## The ionisation energy of films that contain gallium: a search for a given value

To find a crystal among 13 films that contain gallium with an ionisation energy of 5.89 eV, within 0.04 eV, the candidates were calculated one by one with PBE, using GPAW. Prior to these calculations, PBEsol had been used to relax the crystal structures.

The band gap of each candidate was already known from earlier calculations and is listed below.

```
candidate          crystal structure                     film  band gap (eV)
GaInO3(100)                        –  13 Å, In at the surface            1.9
AlGa5P6(010)                      Cm                   11.5 Å            1.1
AlGaSbP(11-20)                   R3m                    8.2 Å            0.9
AlGa4InAs2P4(010)                 Cm                   11.9 Å            0.9
GaN(10-10)                         –   8 Å, Ga at the surface            1.7
Al3GaP4(010)                      Cm                    9.6 Å            1.8
AlGaInAs3(11-20)                P3m1                    4.1 Å            1.7
GaInSbP(11-20)                  P3m1                    8.4 Å            1.0
GaInSbAs(11-20)                  R3m                    6.5 Å            0.2
Ga2AsP(010)                       Cm                   17.6 Å            1.2
GaAs(110)                zinc blende                    4.0 Å            1.6
AlGaSbAs(11-20)                 P3m1                    8.3 Å            1.0
Al2Ga2P3Cl3(100)                   –   10 Å, P at the surface            1.3
```

Previous results for films that contain gallium indicated that the band gap and the ionisation energy mostly rose together, with a larger band gap usually meaning a higher ionisation energy. This informed the selection. The search began with Ga2AsP(010), which gave 4.97 eV. This was too low, so a crystal with a larger band gap was tried next: GaInO3(100), with a band gap of 1.9 eV. It gave 6.70 eV. Based on a linear estimate from the last two results, the target corresponded to a band gap of about 1.6 eV. Next came GaAs(110), the nearest remaining candidate (1.6 eV), which gave 5.08 eV. A straight line through the last two results gave about 1.8 eV for the band gap at the target. The candidate left closest to this was Al3GaP4(010), at 1.8 eV, and it gave 5.72 eV. The closest value obtained was 5.72 eV, for Al3GaP4(010). The results up to that point, read together with the rule used to choose candidates, indicated that the wanted crystal would have a band gap between 1.8 eV and 1.9 eV. Because no remaining candidate had a band gap within that range, the search was concluded after four runs without a match.